## Looking through crystals of three elements for the right mean nearest-neighbour distance

Among 12 crystals of three elements, I looked for one with a mean nearest-neighbour distance of 2.08 Å, within 0.04 Å, calculating one at a time with TPSS in VASP.

The mean atomic mass was already known for every candidate, as listed below.

| candidate | structure | mean atomic mass (u) |
|---|---|---|
| ScInN2 | R-3m | 46.95 |
| AlBN2 | R3m | 16.45 |
| NiPdP | P-62m | 65.36 |
| RbAgO | I4/mmm | 69.78 |
| InAg2Au | P3m1 | 131.88 |
| ZrMoN2 | P-6 | 53.80 |
| BaMg2Bi2 | P-3m1 | 120.78 |
| ZrHfO4 | P-4m2 | 55.62 |
| GaInP2 | R3m | 61.62 |
| Pb2SeS | P3m1 | 131.36 |
| SnPbTe2 | P4/mmm | 145.28 |
| Ba2CaN2 | I4/mmm | 68.55 |

The guide here was a trend from earlier results for crystals of three elements, in which a higher mean atomic mass mostly comes with a larger mean nearest-neighbour distance.

1. I started with AlBN2, which gave 1.65 Å.
2. Since the result was too low, I moved to a crystal with a higher mean atomic mass, ZrMoN2 (53.80 u), and got 2.11 Å.

That puts it within the tolerance, so I stopped the search with this crystal.